The search asks which of 16 crystals that contain aluminium has a minimum direct gap of 3.7 eV, within 0.2 eV. The minimum direct gap is calculated with r2SCAN in VASP, one candidate at a time.

Each candidate's mean atomic mass was already known, and these values are collected below.

```
candidate            mean atomic mass (u)
LiZrAlPd (F-43m)                    57.89
Al2GaIn3Sb6 (P-4m2)                 99.89
ScAl3Ga2N6 (C2/m)                   29.12
LuSc2AlN4 (I-4m2)                   43.49
Na2AlBSe4 (I-4)                     49.96
YAlIn2N4 (Cmmm)                     50.19
TaAl2PO8 (P2)                       32.82
YAlGaInO6 (R3)                      39.64
AlGaSbAs (R3m)                      73.35
La2LuAlO6 (P4/mmm)                  57.58
AlGaIn2Sb3As (Amm2)                 95.82
Al2SiO5 (Pnnm)                      20.26
Al5As4P (Imm2)                      46.56
MgAl2SnO6 (R32)                     29.30
Al4AsP3 (R3m)                       34.47
AlGaIn2Sb4 (Amm2)                  101.67
```

For crystals that contain aluminium, earlier results show that the mean atomic mass and the minimum direct gap mostly move in opposite directions, with a higher mean atomic mass usually meaning a smaller minimum direct gap. This pattern guided which candidates were tried. A first calculation, for Al2GaIn3Sb6, returns 0.6 eV. Since the value lies below the target, the search moves to a lower mean atomic mass and takes Na2AlBSe4 (49.96 u), which yields 3.4 eV. The last two results, joined by a straight line, point to a mean atomic mass of about 44.61 u. Since LuSc2AlN4 comes nearest among those left, with 43.49 u, it is calculated next and gives 0.6 eV. Contrary to the rule of thumb, LuSc2AlN4 took the value further from the target. The mean atomic mass evidently does not decide the outcome by itself, and the search goes on. Being below the target, this calls for a lower mean atomic mass. The next candidate is therefore Al2SiO5, whose mean atomic mass of 20.26 u leads to 5.7 eV. According to a linear estimate based on the last two results, a mean atomic mass of about 29.37 u should meet the target. Of the remaining candidates, MgAl2SnO6 lies closest at 29.30 u, and the calculation returns 2.3 eV. From a straight line through the previous two points, the target should correspond to a mean atomic mass of about 25.58 u. The candidate nearest to this is ScAl3Ga2N6, with 29.12 u, which gives 3.5 eV. This crystal is the one that was looked for, and the search stopped here.